# Which of the crystals of space group C2/m reaches the wanted longitudinal speed of sound

Which of 13 crystals of space group C2/m has a longitudinal speed of sound of 5.6 km/s, within 0.2 km/s? The longitudinal speed of sound is calculated with PBEsol in VASP, one candidate at a time. Known values of the volume per atom, from earlier calculations, are listed for each candidate below.

```
candidate   volume per atom (Å³)
Al4RuOs                    13.73
TlBiTeSe                   31.02
Sc5GaN6                    10.94
Pb4Te2SeS                  30.05
ScAl5N6                     8.82
Mg2ZnCdSe4                 20.38
MgTa2O6                    12.34
AlInCu2O4                  11.80
YAl2InN4                   10.84
Sc2GaCu3O6                 12.07
Li3In2CoO6                  9.98
InCu7O4                    13.94
MgS2                       20.23
```

In crystals of space group C2/m, as earlier results show, the longitudinal speed of sound mostly falls as the volume per atom rises: a larger volume per atom goes with a lower longitudinal speed of sound. This guides the search.

Mg2ZnCdSe4 is calculated first. The result is 4.6 km/s.

Since the value is too low, MgS2 is chosen next for its smaller volume per atom, 20.23 Å³. It gives 5.7 km/s.

This is the crystal the search was aiming for.